Among 11 crystals of space group Imm2, the aim was a maximum zone-centre phonon frequency without LO shift of 250 cm⁻¹ to within 8 cm⁻¹. Each candidate was calculated in turn with PBEsol in VASP.

Earlier calculations had given the bulk modulus for every candidate, as listed below.

```
candidate    bulk modulus (GPa)
B3SbAsP                  134.76
Ga2InSbAs2                57.46
Al3SbAsP                  69.04
MgZn2Cd2Te5               43.47
ZnHg2Te2S                 49.90
Al3Sb2As                  58.96
Ta2AsP                   205.09
Zn5TeSe3S                 64.48
Al2GaP3                   86.31
Ga2In3As5                 60.16
Ga3SbAsP                  66.52
```

In earlier results for crystals of space group Imm2, the maximum zone-centre phonon frequency without LO shift was mostly higher when the bulk modulus was higher. The candidates were chosen with this in mind.

1. For the first candidate, Al3SbAsP, the maximum zone-centre phonon frequency without LO shift came out as 400 cm⁻¹.
2. The result was above the target, so ZnHg2Te2S came next, at a lower bulk modulus of 49.90 GPa. It gave 231 cm⁻¹.
3. A linear estimate from the last two results gave a bulk modulus of about 52.05 GPa. The closest remaining candidate was Ga2InSbAs2 (57.46 GPa), which gave 255 cm⁻¹.

This crystal was the one sought, which ended the search.